Using WC in SIESTA 5.4.2, we look for a crystal with a volume per atom of 10.82 Å³, within 0.40 Å³, among 12 crystals of three elements. The candidates are calculated one by one. Before starting, here is the mean atomic mass of every candidate:

\begin{tabular}{lrr}
\hline
candidate & structure & mean atomic mass (u) \\
\hline
TiNF & half-Heusler & 27 \\
MgHgF3 & cubic perovskite & 56 \\
SnPbO3 & R3m & 75 \\
Cu2PdSn & Heusler & 88 \\
Zn8Se3S5 & P3m1 & 58 \\
CdHgO2 & R-3m & 86 \\
In2PN & P-4m2 & 69 \\
SrHfO3 & R3m & 63 \\
Mn2Cd2O7 & Fd-3m & 41 \\
Hf2TiN3 & C2/m & 74 \\
FeAsS & P2\_1/c & 54 \\
CaMg2N2 & P-3m1 & 23 \\
\hline
\end{tabular}

Among crystals of three elements, earlier results show the volume per atom mostly rising with the mean atomic mass: a higher mean atomic mass usually means a larger volume per atom. This guides the search.

1. Our first run is for CdHgO2, which gives 16.26 Å³.
2. Too high. Next is FeAsS, whose mean atomic mass is lower, at 54 u. Its result is 14.17 Å³.
3. The value is too high, so we choose Mn2Cd2O7, which has a lower mean atomic mass of 41 u. The calculation gives 10.66 Å³.

We are within the tolerance now, so the search stops here with this crystal after three runs.